Which biaxial strain in the (001) plane sets the band gap of Mg6ZnCdO8 (P4/mmm) to a given value

Target: band gap of Mg6ZnCdO8 (P4/mmm) equal to 1.393 eV within 0.009 eV, varying biaxial strain in the (001) plane. Method PBE, code SIESTA. Only -0.75, 0, +0.75 and +1.5 % can be run, and nothing in between.

Starting at 0 % gives 1.321 eV. Too low. With a single point the direction is unknown, so a second run at +1.5 %: 1.419 eV. The last two runs, joined by a straight line, reach the target at roughly +1.10 %. At +0.75 %, the nearest possible setting, the result is 1.373 eV. Result: no match. The neighbouring settings +0.75 % and +1.5 % straddle 1.393 eV, and neither is within the tolerance. +0.75 % is nearest, at 1.373 eV, and a linear estimate between them places the target at about +1.08 %.